At which thickness of a film with (11-20) faces does the surface energy of BaSi2 (CdI2 type) reach 0.587 J/m², within 0.007 J/m²? r2SCAN calculations in the unnamed code answer this. The answer is limited to the computed settings, which are 4.1, 6.1, 8.2 and 10.2 Å.

First run: 10.2 Å, giving 0.483 J/m².
A value below the target at the end of the range leaves only one direction open. The run with 8.2 Å comes next and gives 0.504 J/m².
The last step went the right way but not far enough, so 6.1 Å is next. It gives 0.585 J/m².
This is within the tolerance of the target, and the search ends after three runs.